The biaxial strain in the (100) plane giving Mg3CdF8 (Cmmm) a volume per atom of 13.1 Å³ (within 0.1 Å³) is sought. Each run uses PET-OMat-S in UPET. Runs are available only at -1.5, 0, +1.5 and +3 %.

The first calculation, at +1.5 %, gives 12.8 Å³. +3 % was chosen next because stretching a crystal usually gives it more volume and the value so far is too low. It gives 13.1 Å³. This is within the tolerance around the target of 13.1 Å³, so the search ends here after two runs.